The biaxial strain in the (0001) plane at which YTe (WC type) reaches the Fermi velocity I was after

For YTe (WC type), I searched for the biaxial strain in the (0001) plane that sets its Fermi velocity to 2.62 ×10⁵ m/s, within 0.01 ×10⁵ m/s, using PBE in GPAW 26.7.0. Only the following settings could be computed: 0, +0.75, +1.5 and +2.25 %.

At +2.25 %, the result is 2.59 ×10⁵ m/s. Because I had started at an extreme setting and fallen short, there was only one direction left to go. I moved to +0.75 % and obtained 2.64 ×10⁵ m/s. By a straight line through the last two points, the target should lie around +1.35 %. At +1.5 %, the nearest setting, the result is 2.62 ×10⁵ m/s. This falls within the tolerance, and I stopped there.